We want the biaxial strain in the (110) plane at which CoSi2 (fluorite) has a strain normal to the plane of -0.7 %, to within 0.1 %. The runs use LDA in VASP. The available settings are -1.6, -0.8, +0.8 and +1.6 %. There are no runs at any other setting.

The first run is at -1.6 % and gives 1.3 %. Current value: too high. The physics says that a crystal that is stretched in a plane usually gets thinner across it, so the next setting is -0.8 %, and it yields 0.7 %. A linear estimate from the last two runs gives about +1.07 %. The closest available setting is +0.8 %, and it gives -0.7 %. That is close enough to -0.7 %, within the tolerance, so the search ends after three runs.

The table lists every run described above, in the order in which they were made.

| strain (%) | normal strain (%) |
|---|---|
| -1.6 | 1.3 |
| -0.8 | 0.7 |
| 0.8 | -0.7 |